The target is an effective electron mass of 0.71 mₑ, with a tolerance of 0.02 mₑ, and the candidates are 8 crystals that contain antimony. Their effective electron mass is calculated one by one with TPSS in VASP. Before these calculations, the structures were relaxed with a different method, PBEsol.

Earlier calculations provide the minimum direct gap of each candidate, and the table below summarises them.

| candidate | minimum direct gap (eV) |
|---|---|
| Li3SbO4 (Pmn2_1) | 2.94 |
| Rb2LuYMg8Sb8 (C2/m) | 0.54 |
| LaSb3O8 (Cm) | 2.44 |
| B3SbAsP (Imm2) | 0.50 |
| Li2TaSbO6 (R3) | 3.70 |
| AgSbO2 (C2/m) | 1.86 |
| AlGaSbP (Pmm2) | 0.48 |
| Cd2Sb2O7 (Fd-3m) | 0.78 |

For crystals that contain antimony, it is known from earlier results that the minimum direct gap and the effective electron mass mostly rise together: those with a larger minimum direct gap tend to have a larger effective electron mass. This served as a guide in choosing.

The first candidate is AlGaSbP, and its effective electron mass comes out as 0.15 mₑ.

The value falls short of the target, and the search therefore moves to a larger minimum direct gap. For LaSb3O8, with a minimum direct gap of 2.44 eV, the result is 1.40 mₑ.

The value exceeds the target, and the search therefore moves to a smaller minimum direct gap. For B3SbAsP, with a minimum direct gap of 0.50 eV, the result is 0.33 mₑ.

Since the result lies below the target, the next candidate should have a larger minimum direct gap. This is AgSbO2, with 1.86 eV, and its calculation gives 0.72 mₑ.

The result agrees with the target of 0.71 mₑ within the tolerance, and the search among the crystals ends here.